### Matching the band gap to a target across crystals that contain antimony

Which of 10 crystals that contain antimony has a band gap of 2.178 eV, within 0.090 eV? The band gap is calculated with PBE0@PBE in GPAW, one candidate at a time. Relaxation of the structures had been done earlier, with PBEsol. The candidates and their known mean atomic mass:

\begin{tabular}{lrr}
\hline
candidate & structure & mean atomic mass (u) \\
\hline
Al3Sb2P & Imm2 & 59 \\
AlIn4SbP4 & I-4 & 73 \\
Na6BiSbO8 & P2 & 37 \\
BaCdSbF & P4/nmm & 98 \\
Al2SbAs & P3m1 & 63 \\
KMgSb & P6\_3mc & 62 \\
Rb3Sb2Cl9 & P321 & 58 \\
PbSb2O6 & P-31m & 61 \\
Al2GaBSb2As2 & Cm & 66 \\
Rb3Sb & P6\_3/mmc & 95 \\
\hline
\end{tabular}

Guide for the choice: in earlier results for crystals that contain antimony, the band gap was mostly smaller where the mean atomic mass was higher. Al2GaBSb2As2 comes first and gives 1.473 eV. The value falls short of the target, so the next candidate has a lower mean atomic mass. Al3Sb2P, at 59 u, gives 2.178 eV. It meets the target 2.178 eV, and the search ends with this crystal.